### Finding the share of P replaced by As that gives InP (zinc blende) a specified density

For InP (zinc blende), the share of P replaced by As is sought at which the density equals 5.635 g/cm³ within a tolerance of 0.040 g/cm³. The calculations are done with PBEsol in GPAW 26.7.0. A run may be performed at each of the settings 0, 25, 50, 75 and 100 %, but at no other setting.

A first run is made at 75 %. It gives 5.425 g/cm³. This is below the target. To learn which way to go, a second run is made at 25 %, which gives 5.017 g/cm³. The direction of the last step was wrong. The next run, at 100 % on the other side, gives 5.611 g/cm³. This result is acceptable within the tolerance, which ends the search.